At which pressure does the density of GaIn5Sb6 (C2/m) come to 6.975 g/cm³, within 0.010 g/cm³? Calculations with r2SCAN in VASP answer this. Keep in mind that calculations are possible at 0, 0.5, 1 and 2 GPa only.

The first run, at 0 GPa, gives 6.915 g/cm³.
So far the result is too low, and it is known that pressure raises the density. The search therefore continues with 1 GPa and obtains 7.035 g/cm³.
A straight line through the last two runs reaches the target at about 0.50 GPa. The nearest available setting is 0.5 GPa, which gives 6.975 g/cm³.
At 0.5 GPa, with 6.975 g/cm³, the target of 6.975 g/cm³ is met. The search took three runs.